**Memo: strain along a shortest lattice vector under uniaxial stress needed to reach a target band gap for Sb2S3 (single layer)**

Target: a band gap of 1.885 eV for Sb2S3 (single layer), within 0.010 eV. The setting varied is strain along a shortest lattice vector under uniaxial stress, and the band gap is calculated with HSE06@PBE using GPAW 26.7.0. Prior to the calculations, each structure was relaxed with r2SCAN. Only the following settings can be checked: -1.6, -0.8, 0, +0.8 and +1.6 %.

A first calculation at 0 % returns 2.002 eV. That is too high, and one run does not show which way to go. A second run at -1.6 % gives 2.130 eV. Drawing a straight line through the last two results puts the target near +1.46 %. At +1.6 %, the nearest setting available, the result is 1.887 eV. Since this is within tolerance, the search ends after three runs.